To find the biaxial strain in the (001) plane that brings the mean nearest-neighbour distance of Sr2RuSnO6 (I4/m) to 2.1350 Å (within 0.0010 Å), a series of PBE calculations was run in VASP 6.6.1. Runs are available only at 0, +1.2, +2.4 and +3.6 %.

First, at 0 %: 2.1325 Å.

At this stage the value is too low. Given that stretching a crystal usually moves its atoms apart, +1.2 % is the setting to try. It returns 2.1395 Å.

No available setting meets the target. Neighbours 0 % and +1.2 % bracket 2.1350 Å, yet both miss the tolerance. Closest: 0 %, at 2.1325 Å. Linear interpolation puts the target at about +0.4 %.